# Determination of the biaxial strain in the (0001) plane at which SiGe3 (R3m) attains a prescribed volume per atom

The biaxial strain in the (0001) plane at which the volume per atom of SiGe3 (R3m) attains 21.15 Å³, to within 0.04 Å³, is to be determined. For this purpose, calculations are carried out with Tersoff using LAMMPS. The settings open to calculation are restricted to -2.25, -1.5, -0.75 and 0 %.

A value of 21.94 Å³ results from the first run, at 0 %. Because the current result is too high and stretching a crystal usually gives it more volume, the search proceeds to -0.75 %. The value found there is 21.68 Å³.

A straight line through the last two runs reaches the target at about -2.28 %. The nearest available setting is -2.25 %, which gives 21.17 Å³. This value lies within the tolerance of the target, so the search is concluded after three runs.